Which of 10 crystals of space group C2/m that contain platinum has a density of states near the Fermi level of 0.616 states/eV per atom, within 0.020 states/eV per atom? We calculate the density of states near the Fermi level one candidate at a time with r2SCAN in GPAW.

For guidance, the mean atomic mass of each candidate is listed:

| candidate | mean atomic mass (u) |
|---|---|
| Cu3Pt | 96 |
| CuPt | 129 |
| Ag2Pt3 | 160 |
| Na4PtRuSb4 | 88 |
| PtRu2 | 132 |
| MgHf4Pt | 156 |
| Cu5Pt | 85 |
| Hf4ZnPt | 162 |
| Pt2W3Si4 | 117 |
| Hf4CdPt | 170 |

The choice is guided by earlier results for crystals of space group C2/m that contain platinum: those with a higher mean atomic mass mostly have a higher density of states near the Fermi level.

First, Cu5Pt is calculated: 0.300 states/eV per atom. This is too low, so a crystal with a higher mean atomic mass follows: CuPt (129 u), giving 0.616 states/eV per atom. The search stops here: this is the crystal sought.